The aim is to find the strain along [001] under uniaxial stress that brings the band gap of LiCl (rock salt) to 7.337 eV, within 0.006 eV. Each run is an rSCAN calculation in Quantum ESPRESSO. All geometries had been relaxed with PBEsol prior to the calculations reported here. For reference, the available settings are -1.6, -0.8, 0, +0.8 and +1.6 %, and no others.

We begin at 0 %, which gives 7.318 eV.

The first value falls short of the target. A second run at -1.6 % shows the direction of change and gives 7.350 eV.

The last two points define a straight line that meets the target at about -0.95 %. At -0.8 %, the closest available setting, the value is 7.335 eV.

This lies within the tolerance, so the search ends after three runs.

All runs described so far appear in the following table, in the order they were carried out.

| strain (%) | band gap (eV) |
|---|---|
| 0 | 7.318 |
| -1.6 | 7.350 |
| -0.8 | 7.335 |